Here we look for a crystal with a minimum optical phonon frequency of 103.96 cm⁻¹, within 4.00 cm⁻¹, among 9 crystals that contain antimony. One candidate at a time is calculated with PBE using GPAW. From earlier calculations we already know the volume per atom of each candidate. The table lists them.

```json
[
  {"candidate": "Ga2InSb3", "structure": "Imm2", "volume per atom (Å³)": 31.9},
  {"candidate": "ScAlSb2", "structure": "R3m", "volume per atom (Å³)": 32.9},
  {"candidate": "Ga3InSb2As2", "structure": "Cmm2", "volume per atom (Å³)": 28.3},
  {"candidate": "TiSb", "structure": "NiAs type", "volume per atom (Å³)": 22.1},
  {"candidate": "MoSb", "structure": "WC type", "volume per atom (Å³)": 19.9},
  {"candidate": "In3SbAsP", "structure": "Imm2", "volume per atom (Å³)": 30.4},
  {"candidate": "Sb2AsP", "structure": "P-4m2", "volume per atom (Å³)": 29.4},
  {"candidate": "Ca3SbN", "structure": "Pm-3m", "volume per atom (Å³)": 23.1},
  {"candidate": "Al2InSb2As", "structure": "P3m1", "volume per atom (Å³)": 29.7}
]
```

Among crystals that contain antimony, those with a larger volume per atom have mostly shown a lower minimum optical phonon frequency in earlier results. That rule guides the choice here. First on the list is Al2InSb2As, which gives a minimum optical phonon frequency of 36.95 cm⁻¹. This is too low, so a crystal with a smaller volume per atom is taken next: Ca3SbN, with 23.1 Å³. It gives 105.14 cm⁻¹. Here we have found the crystal we wanted, after two runs.